TiN (WC type): the thickness of a film with (11-20) faces that gives the wanted mean nearest-neighbour distance

Calculations with PET-OMat-S in UPET are used to find the thickness of a film with (11-20) faces at which TiN (WC type) has a mean nearest-neighbour distance of 2.0648 Å, to within 0.0030 Å. No settings other than 5.7, 7.2, 8.6 and 10.1 Å were considered in the runs.

The search is started at 8.6 Å, which gives 2.0486 Å. This is too low, and the direction of the required change is not known from one run, so a second run is made at 10.1 Å. It gives 2.0636 Å. With this, the tolerance is satisfied. In total, two runs were made.